The search is among 13 crystals that contain indium. The target is a mean nearest-neighbour distance of 2.63 Å, within 0.03 Å. Calculations are made singly, with LAK in VASP 6.6.1. The candidates are listed below, with their known mean atomic mass.

```
candidate  structure  mean atomic mass (u)
Ga3In2As5       Imm2                    81
LaYIn2O6        P3m1                    55
TiInF4         P-43m                    40
ScAl2InO6         R3                    31
AlInB2O6         R-3                    26
AlIn3N4         P3m1                    53
In5As3N2          C2                    83
YGaIn4N6          P3                    58
InAgO2          R-3m                    64
InAs        wurtzite                    95
In4SbP3        P-43m                    84
ScInO3           R3c                    42
In5Sb3As2      I-4m2                   109
```

The choice is guided by earlier results for crystals that contain indium. In these, a higher mean atomic mass mostly went with a larger mean nearest-neighbour distance.

The search begins with In5Sb3As2. It gives 2.79 Å.

The result is too high. A lower mean atomic mass is therefore sought. InAs is chosen (95 u), and it gives 2.69 Å.

From a straight line through the last two results, about 87 u is expected for the mean atomic mass. In4SbP3 is nearest among those left, with 84 u. It gives 2.65 Å.

This crystal meets the requirement. The search is finished after three runs.